Exercise: which of 9 crystals of space group Pn-3m has an elastic constant C12 of 111.8 GPa, within 2.0 GPa? The elastic constant C12 is calculated with r2SCAN in VASP, one candidate at a time.

Below, mean nearest-neighbour distance for each candidate, taken from earlier calculations.

| candidate | mean nearest-neighbour distance (Å) |
|---|---|
| Ag2Se | 2.4442 |
| Au2O | 2.0492 |
| Cu2S | 2.1263 |
| Au2S | 2.2846 |
| Cu2O | 1.8433 |
| Ag2O | 2.0585 |
| Ag2S | 2.3319 |
| Cu2Se | 2.2429 |
| In2O | 2.1795 |

Use the trend found earlier for crystals of space group Pn-3m: a larger mean nearest-neighbour distance mostly means a lower elastic constant C12. Candidate 1 is In2O, which gives 49.3 GPa. The result is below the target, so we move to a smaller mean nearest-neighbour distance and take Cu2O, at 1.8433 Å. Result: 121.2 GPa. The result is above the target, so we move to a larger mean nearest-neighbour distance and take Ag2O, at 2.0585 Å. Result: 83.5 GPa. This is too low, so a crystal with a smaller mean nearest-neighbour distance comes next: Au2O, with a mean nearest-neighbour distance of 2.0492 Å. It gives 111.8 GPa. The search ends here: this crystal is the one sought, after four runs.